Search among films with (100) faces for a target work function

Which of 9 films with (100) faces has a work function of 8.7 eV, within 0.1 eV? To answer this, I calculated the work function of one candidate after another with PBEsol in GPAW. The table below gives the mean nearest-neighbour distance of every candidate, taken from earlier calculations.

| candidate | crystal structure | film | mean nearest-neighbour distance (Å) |
|---|---|---|---|
| ReMo4(100) | C2/m | 12.7 Å | 2.588 |
| MoP2(100) | C2/m | 3.7 Å | 2.421 |
| ScVAlAs(100) | Pmn2_1 | 5.6 Å | 2.558 |
| CaGa(100) | Cmcm | 5.9 Å | 2.840 |
| Ti2Cu(100) | I4/mmm | 4.3 Å | 2.592 |
| PdF4(100) | I4_1md | 9.9 Å | 1.893 |
| MnAlGe(100) | P4/nmm | 5.8 Å | 2.487 |
| V2Ga5(100) | P4/mbm | 13.3 Å | 2.590 |
| Hf2TaC3(100) | C2/m | 13.6 Å | 2.201 |

I picked the next candidate using a trend seen in earlier results for films with (100) faces, where those with a larger mean nearest-neighbour distance mostly have a smaller work function.

Starting with ReMo4(100), I obtain 4.2 eV.

To raise the result, I turned to PdF4(100), which has a smaller mean nearest-neighbour distance of 1.893 Å. Its result is 8.7 eV.

The search therefore ends here, with this crystal as the one sought.